**Searching crystals that contain gallium for a target bulk modulus**

The search covers 9 crystals that contain gallium. The goal is a bulk modulus of 51.99 GPa, within 4.00 GPa. One by one, candidates get a PET-OMat-S calculation in UPET 0.3.1.

Earlier calculations supply one number per candidate: its formation energy. The table gives these numbers.

```
candidate    structure  formation energy (eV/atom)
Ga2PdPt         P4/mmm                      −0.523
Ga4SbAs3         P-43m                      −0.261
Sr3GaN3         P6_3/m                      −0.682
GaInSb2          P-4m2                      −0.112
AlGa4In3Sb8         Pm                      −0.119
AlGaBiP           P3m1                      −0.126
Ga4SbAs2N         Pmm2                      −0.148
YScAlGaN4           Pm                      −1.233
YSc2GaN4          Pmmm                      −1.368
```

Among crystals that contain gallium, a higher formation energy mostly goes with a lower bulk modulus, according to earlier results. The search uses this to pick the next candidate. For YSc2GaN4, the first candidate, the bulk modulus is 177.72 GPa. Too high. Ga4SbAs2N has a higher formation energy, namely −0.148 eV/atom, so it comes next. It gives 63.35 GPa. To bring the value down, we need a higher formation energy. GaInSb2 has −0.112 eV/atom and gives 38.70 GPa. That falls short. Next is AlGaBiP, whose formation energy is lower at −0.126 eV/atom. The calculation yields 48.34 GPa. AlGaBiP hits the mark at 48.34 GPa. It took four runs to get there.